### Finding the biaxial strain in the (110) plane that sets the density of Na2Se (antifluorite)

At which biaxial strain in the (110) plane does the density of Na2Se (antifluorite) reach 2.61 g/cm³, within 0.01 g/cm³? Calculations with PET-OMat-S in UPET 0.3.1 answer this. We can run the calculation at -2, -1, 0, +1 and +2 % only.

We begin at +1 % and get 2.55 g/cm³. The current value is too low. Physics tells us that stretching a crystal usually lowers its density. This points to 0 %, which gives 2.58 g/cm³. A straight line through the last two runs reaches the target at about -1.0 %. The nearest available setting is -1 %. It gives 2.61 g/cm³. This is within the tolerance. The search ends.